## Search over biaxial strain in the (0001) plane for a set band gap in AlBPN (P-6m2)

For AlBPN (P-6m2), the question is which biaxial strain in the (0001) plane gives a band gap of 0.506 eV, to within 0.005 eV. It is answered with PBE+D3(BJ) calculations in Quantum ESPRESSO 7.5. Calculations are restricted to -0.75, 0, +0.75 and +1.5 %, with no values in between.

A first run at 0 % yields 0.574 eV. The value is too high. With only one run the direction is unknown, so a second run follows at +1.5 %, giving 0.507 eV. The result is close enough to the target, and no further runs are needed.